Solving for the pressure at which Li2Se (antifluorite) reaches a target band gap

At which pressure does the band gap of Li2Se (antifluorite) come to 2.807 eV, within 0.007 eV? We answer this with PBE calculations in FLEUR MaX-R8.1. All structures had been relaxed with PBEsol before this step. The search is limited to the settings 0, 1.5, 3 and 6 GPa.

At 0 GPa, the first run yields 2.952 eV. An extreme setting was tried first. The value there is too high. Only one direction is left open. Setting 3 GPa is run next. It yields 2.879 eV.

From the last two runs, a straight line gives about 6.0 GPa. We take 6 GPa, the nearest setting. It returns 2.809 eV. This is close enough. The search is complete after three runs.